Choice of strain along [001] under uniaxial stress for a target minimum direct gap in CdP4 (P2_1/c)

For CdP4 (P2_1/c), the minimum direct gap is to be brought to 0.46 eV, within 0.01 eV, by choice of strain along [001] under uniaxial stress. Each run is a calculation with PBEsol in VASP 6.6.1. The set of settings for which results can be obtained is limited to 0, +0.75, +1.5 and +2.25 %.

First run: 0 %, result 0.37 eV. The first run lies at a limit of the range, and its result is too low. Only one direction is left. The run at +1.5 % gives 0.53 eV. Fitting a straight line to the last two runs gives roughly +0.84 %. The closest setting is +0.75 %, where the value is 0.46 eV. The result lies within the tolerance, and the search stops here, after three runs.

The following table gives all runs in chronological order.

| strain (%) | minimum direct gap (eV) |
|---|---|
| 0 | 0.37 |
| 1.5 | 0.53 |
| 0.75 | 0.46 |